The question was which pressure gave In2SbAs (P3m1) a volume per atom of 28.780 Å³, within 0.100 Å³. It was answered with calculations using PBEsol in GPAW 26.7.0. Only the settings 0, 1.5, 3 and 4.5 GPa were available for the runs.

Starting at 0 GPa, the calculated value was 31.102 Å³. The current value was too high, and pressure lowers the volume per atom. Accordingly, 1.5 GPa was chosen as the next setting. Its run gave 30.225 Å³. A linear estimate from the last two runs put the target at about 4.0 GPa, so the next run was made at the nearest available setting, 4.5 GPa. It gave 28.808 Å³. This met the tolerance, and no further runs were needed. In total, three runs were made.

All runs were recorded in the following table in the sequence in which they were made.

| pressure (GPa) | volume per atom (Å³) |
|---|---|
| 0 | 31.102 |
| 1.5 | 30.225 |
| 4.5 | 28.808 |